To identify which of 13 crystals that contain nitrogen had an electron–phonon coupling constant of 0.70 within 0.02, the candidates were calculated individually with PBEsol in the unnamed code. The table below gives the Drude plasma energy of every candidate, as known from previous calculations.

```
candidate  structure  Drude plasma energy (eV)
TaNbCN          Pmm2                      4.60
HfTi2N3        P-3m1                      6.79
Ca3GeN         Pm-3m                      2.86
TaW2CN2         Amm2                      4.27
ZrHfTiN3        P3m1                      7.01
Ti3CN2        I4/mmm                      6.27
VMo2N3           R32                      6.10
Ta2VCN2         Amm2                      3.54
La3InN         Pm-3m                      3.60
InNi3N         Pm-3m                      2.94
ZrHfTi2N2       Amm2                      3.70
NbN            P-62m                      3.14
ScTiN2          R-3m                      5.82
```

In earlier results for crystals that contain nitrogen, crystals whose Drude plasma energy was higher mostly also had a larger electron–phonon coupling constant. Candidates were chosen with this in mind.

1. The first candidate was Ca3GeN, whose electron–phonon coupling constant came out as 0.42.
2. As the value fell short of the target, the next candidate was VMo2N3, whose Drude plasma energy was higher at 6.10 eV. The result was 0.50.
3. The value lay below the target, so the search moved to a higher Drude plasma energy. For ZrHfTiN3, with 7.01 eV, the calculation gave 0.69.

This crystal matched the target of 0.70, and the search ended after three runs.